**Search among crystals of two elements for a specified density**

Using VASP with PBE+D3(BJ), the density is calculated for candidates from 13 crystals of two elements, one at a time, until one reaches 4.1 g/cm³ within 0.2 g/cm³.

The mean atomic mass is already known for every candidate and is listed below.

| candidate | mean atomic mass (u) |
|---|---|
| ZrO2 (fluorite) | 41.07 |
| Bi2Br3 (P-3m1) | 131.53 |
| WSe2 (C2) | 113.93 |
| Sc2C (P-3m1) | 33.97 |
| Fe2O3 (R-3c) | 31.94 |
| YAl2 (cubic Laves) | 47.62 |
| Li2O (antifluorite) | 9.96 |
| TiO2 (rutile) | 26.62 |
| MoN2 (R3m) | 41.32 |
| In3As (P4mm) | 104.85 |
| PtS2 (C2/m) | 86.40 |
| MoTe2 (P2_1/m) | 117.05 |
| WS2 (Pmc2_1) | 82.65 |

Previous results show a tendency, within crystals of two elements, for a higher mean atomic mass to go with a higher density. This informs the order in which candidates are examined.

A first calculation, for WSe2, returns 8.7 g/cm³. The result lies above the target. The next choice, TiO2, has a lower mean atomic mass of 26.62 u and gives 4.2 g/cm³. This meets the target of 4.1 g/cm³ to within tolerance, and the search among the crystals ends.